Locating a chosen band gap among crystals of space group Cm

The goal is a crystal with a band gap of 0.816 eV, within 0.100 eV. The candidates are 12 crystals of space group Cm. We compute them one after another with r2SCAN in the unnamed code. Known values of the formation energy, from earlier calculations, are listed for each candidate in the table.

| candidate | formation energy (eV/atom) |
|---|---|
| GaInB6P4N4 | -0.122 |
| TaWSi2Ge2 | -0.156 |
| Mg2ZrTi3O10 | -3.318 |
| Cd3HgTe2SeS | -0.537 |
| GaB4As5 | -0.070 |
| Sc2GeSnO7 | -2.691 |
| Ge2Sn3C | 0.436 |
| Mg2ZnCd3O6 | -1.760 |
| MgSn3O4 | -1.647 |
| Li2GeSe3 | -0.782 |
| VW2Si4Ge2 | -0.190 |
| Y2ScGa2InN6 | -0.968 |

Earlier results for crystals of space group Cm show that a higher formation energy mostly goes with a smaller band gap. This trend guides the choice of candidates. Sc2GeSnO7 is calculated first. The result is 4.266 eV. This exceeds the target. The next candidate has a higher formation energy. We choose GaB4As5, with -0.070 eV/atom, which yields 0.784 eV. It matches 0.816 eV within the tolerance. The search ends after two runs.